The question is which pressure brings the minimum direct gap of NbBr2Cl2 (Cm) to 2.41 eV, within 0.01 eV. It is answered by PBE0@PBE calculations carried out with GPAW. The crystal structures had been relaxed with PBE+D3(BJ) before these calculations. Runs are available at 0, 1.5, 3 and 6 GPa and at no intermediate or further settings.

At 3 GPa, the first calculation gives 2.45 eV. This is too high. Since one run does not show which direction to go, a second run is made at 6 GPa. It gives 2.40 eV. Since this is close enough to 2.41 eV, the search is complete.